**A target density among crystals that contain niobium**

The aim was to find, among 12 crystals that contain niobium, one whose density is 6.7 g/cm³ to within 0.1 g/cm³, calculating candidates one after another with PET-OMat-S in UPET.

The table gives the known mean atomic mass of every candidate.

```
candidate          mean atomic mass (u)
Nb2WMo2 (Fmm2)                    112.3
Nb3V3Ru2 (R3m)                     79.2
TiNbWN3 (Imm2)                     61.1
NbCrC2 (P4/mmm)                    42.2
Zr3Hf2NbN6 (P3m1)                  67.3
TaNb2VN4 (Pmm2)                    59.2
TaNb2Si6 (C222)                    59.5
NbAlCu2 (P4/mmm)                   61.7
NbBC2 (P3m1)                       31.9
LaNbC2 (R-3m)                      64.0
NbNiRuSi2 (I-4m2)                  61.8
NbSi (Cmmm)                        60.5
```

Among crystals that contain niobium, a higher mean atomic mass has mostly gone with a higher density in earlier results, and this guides which candidate to try. The first candidate is Nb3V3Ru2, whose density comes out as 8.6 g/cm³. This is too high, so we turned to a crystal with a lower mean atomic mass: TaNb2VN4, whose mean atomic mass is 59.2 u, gives 9.4 g/cm³. Against the rule of thumb, TaNb2VN4 took the value further from the target, which shows that the mean atomic mass alone does not decide the outcome. The search went on. Since the result is too high, we chose NbBC2, whose mean atomic mass is lower at 31.9 u, and obtained 5.1 g/cm³. The last two results, taken on a straight line, call for a mean atomic mass near 42.1 u, and the best match remaining, NbCrC2 with 42.2 u, gives 6.8 g/cm³. The result falls within the tolerance, so this is the crystal the search was looking for.